This search looked for the biaxial strain in the (001) plane at which InBP2 (P-4m2) had a density of 4.369 g/cm³, within 0.010 g/cm³. All runs used r2SCAN in VASP. Runs could be carried out only at 0, +1.5, +3 and +4.5 %.

We started at +1.5 %, which gave 4.280 g/cm³. The result was too low, and it is known that stretching a crystal usually lowers its density. The search therefore moved to 0 %, which gave 4.366 g/cm³. That result was close enough to 4.369 g/cm³, so the search stopped after two runs.